Using MACE-MPA-0+D3(BJ) in MACE 0.3.16, we go through 12 crystals that contain lutetium one at a time, looking for a longitudinal speed of sound of 5.654 km/s within 0.100 km/s. Here is the mean nearest-neighbour distance for each candidate, taken from earlier calculations.

```
candidate     structure  mean nearest-neighbour distance (Å)
LuYAl2O6           Imm2                                1.949
LuAl2GaO6            R3                                1.918
LaLu5ScAlO12         Cm                                2.034
Lu2Si2O7         P2_1/m                                1.721
LuYTa2O8             P2                                1.979
LaLuAl2O6         P-3m1                                1.941
LuYO3               R32                                2.204
LaLuSe3            Pnma                                2.782
Lu2GaInO6            R3                                2.072
Sr2LuFeO6         Fm-3m                                2.105
LaLuS3           P2_1/m                                2.721
Lu2ScGaO6         P-6m2                                2.035
```

For crystals that contain lutetium, earlier results suggest a simple rule: a larger mean nearest-neighbour distance mostly means a lower longitudinal speed of sound. We follow it here.

The first candidate is Lu2ScGaO6, and its longitudinal speed of sound comes out as 5.960 km/s. Since the result is above the target, we pick Sr2LuFeO6, with a larger mean nearest-neighbour distance of 2.105 Å. Result: 5.829 km/s. The last two results, joined by a straight line, suggest a mean nearest-neighbour distance of about 2.199 Å. Nearest among the rest is LuYO3 with 2.204 Å, and it comes out at 5.716 km/s. This crystal meets the target, and we stop after three runs.